Calculations with PET-MAD-S 1.6+D3(BJ) in UPET 0.3.1 serve to determine the pressure at which ZnHgS2 (R3m) reaches a volume per atom of 21.6 Å³, within 0.1 Å³. Calculations can be carried out only at the following settings: 0, 2, 4 and 6 GPa.

Starting at 6 GPa, the result is 20.6 Å³. It is known that pressure lowers the volume per atom. With the current value too low, the search moves to 4 GPa, and the run returns 21.1 Å³. Using a straight line through the last two runs, the estimate is about 2.0 GPa. The nearest setting, 2 GPa, yields 21.6 Å³. This meets the target of 21.6 Å³ within the tolerance, and no further runs are needed after three runs.

Listed in the following table are all runs, in the order they were made.

<table>
<tr><th>pressure (GPa)</th><th>volume per atom (Å³)</th></tr>
<tr><td>6</td><td>20.6</td></tr>
<tr><td>4</td><td>21.1</td></tr>
<tr><td>2</td><td>21.6</td></tr>
</table>